Which of the crystals of space group Fmm2 has the target lattice parameter b?

We look for a crystal with a lattice parameter b of 9.6160 Å, give or take 0.1000 Å, among 10 crystals of space group Fmm2. The lattice parameter b is computed for one candidate after another, with PBE+D3(BJ) in GPAW.

The mean atomic mass of each candidate is known beforehand and is shown below.

| candidate | mean atomic mass (u) |
|---|---|
| ZnAl2P2I2 | 62 |
| BP | 21 |
| Cs2Ag2Br3Cl3 | 83 |
| Cu2SnP2Cl2 | 54 |
| Cs2Cu2Br3Cl3 | 74 |
| ZrHf2TiBr4N4 | 73 |
| AlIn3Bi2Sb2 | 129 |
| Cs2Au2Br3Cl3 | 101 |
| Al3InBi2Sb2 | 107 |
| Cu2WSe2S2 | 76 |

In earlier results for crystals of space group Fmm2, the ones whose mean atomic mass is higher mostly have a lattice parameter b that is larger, so the mean atomic mass is a useful guide here.

1. We start with ZrHf2TiBr4N4, which gives a lattice parameter b of 8.1371 Å.
2. That is too low, so a crystal with a higher mean atomic mass is next: Al3InBi2Sb2, whose mean atomic mass is 107 u. It gives 8.8714 Å.
3. Too low a value calls for a higher mean atomic mass. The candidate AlIn3Bi2Sb2, with 129 u, is calculated next and gives 9.5721 Å.

With that, the crystal we were after is found, after three runs.